### Finding a crystal of the desired volume per atom among crystals that contain aluminium

Calculations with AM05 in SIESTA were made one candidate at a time to find which of 17 crystals that contain aluminium had a volume per atom of 18.726 Å³, with a tolerance of 0.800 Å³. The mean atomic mass of each candidate was already known and is listed in the following table.

| candidate | mean atomic mass (u) |
|---|---|
| YAlO3 (R-3c) | 33 |
| Al2W2S7O (Imm2) | 55 |
| AlCo (CsCl type) | 43 |
| Al2W (antifluorite) | 79 |
| AlCd2 (I4/mmm) | 84 |
| Al5CuS8 (F-43m) | 32 |
| Na2AlGaS4 (I-4) | 34 |
| AlIn2As3 (Imm2) | 80 |
| NaAlCd2Te4 (I-42m) | 98 |
| AlGa3H12 (R-3m) | 16 |
| LaScAlBiO6 (R3) | 52 |
| Al2InN3 (I-4m2) | 35 |
| AlGa5As6 (P3m1) | 69 |
| Al2CuAg2 (Immm) | 67 |
| Al3Ag (I4/mmm) | 47 |
| AlGaIn2O6 (R3) | 42 |
| AlGaInSb3 (P3m1) | 96 |

For crystals that contain aluminium, earlier work had found that the volume per atom tended to be larger when the mean atomic mass was higher. This served as a guide in choosing candidates. The search began with Al2CuAg2, which gave 15.249 Å³. This was too low, so a crystal with a higher mean atomic mass was taken next: Al2W, whose mean atomic mass was 79 u. It gave 18.480 Å³. With this, the crystal in question had been found, and the search concluded.